**Finding the strain along [0001] under uniaxial stress at which Ta2Co9W (R3m) reaches a set density**

The question is at which strain along [0001] under uniaxial stress the density of Ta2Co9W (R3m) comes to 13.123 g/cm³, within 0.008 g/cm³. The runs use PBEsol in VASP 6.6.1. Only the settings -0.75, 0, +0.75 and +1.5 % can be computed.

The search starts at 0 %. The result is 13.078 g/cm³. Result so far: too low. From physics, stretching a crystal usually lowers its density. The search therefore continues with -0.75 %, which gives 13.128 g/cm³. This lies within the tolerance. The search is complete after two runs. An interpolation between runs gives about -0.675 % for exactly 13.123 g/cm³.